Using the pressure to bring the lattice parameter c of TaNbN2 (P-6m2) to a wanted value

Using VASP and PBEsol, we search for the pressure at which TaNbN2 (P-6m2) reaches a lattice parameter c of 5.54 Å within 0.01 Å. Calculations are available only at the following settings: 0, 3, 6 and 12 GPa.

A first calculation at 12 GPa returns 5.48 Å.

Physics tells us that pressure usually shortens the lattice parameters. With the current value too low, the search moves to 6 GPa, which gives 5.50 Å.

The direction was right, the distance too short. Going on to 3 GPa yields 5.52 Å.

Fitting a straight line to the last two results puts the target at roughly 0.0 GPa. Running at 0 GPa, the nearest setting, gives 5.54 Å.

With this result inside the tolerance, the search ends after four runs.